**Searching crystals of space group P4mm for a target formation energy**

Among 12 crystals of space group P4mm, we look for one with a formation energy of -1.1927 eV/atom, to within 0.0600 eV/atom. Candidates are calculated one after another with rev-vdW-DF2 in VASP 6.6.1.

Each candidate comes with its mean atomic mass, which is already known:

| candidate | mean atomic mass (u) |
|---|---|
| W4PBr | 141 |
| SnPb4Te4Se | 154 |
| Ge3Sn5O8 | 59 |
| Co3Ni3Pt2 | 93 |
| CdCuSnO3 | 57 |
| W4PCl | 134 |
| W4PI | 149 |
| ZnCd2O3 | 56 |
| CaSnO2 | 48 |
| Ni2SeS | 57 |
| AgSn2SbBr8 | 92 |
| Cd3Sn5O8 | 66 |

For crystals of space group P4mm, earlier results link mean atomic mass and formation energy: where the mean atomic mass is higher, the formation energy is mostly higher. This trend guides the choice. Starting with W4PI, the formation energy comes out as 0.2057 eV/atom. Above the target: the next choice is Cd3Sn5O8, with a lower mean atomic mass of 66 u, giving -1.1678 eV/atom. The match is within the tolerance, so the search over crystals is complete.